At which biaxial strain in the (10-10) plane does the strain normal to the plane of MgZnO2 (R3m) reach -1.280 %, within 0.200 %? Calculations with rigid-ion Morse in LAMMPS 22 Jul 2025 answer this. Calculations are available only at the following settings: -2, -1, +1 and +2 %.

We start at +2 % and obtain -2.427 %. The value so far is too low. Since a crystal that is stretched in a plane usually gets thinner across it, the next setting should lie on the side this indicates, so we try -1 %. It gives 1.204 %.

From a straight line through the two most recent results, the target lies at about +1.1 %. So the next run is at +1 %, the nearest available setting. It gives -1.214 %. This is within the tolerance of the target, so the search ends here.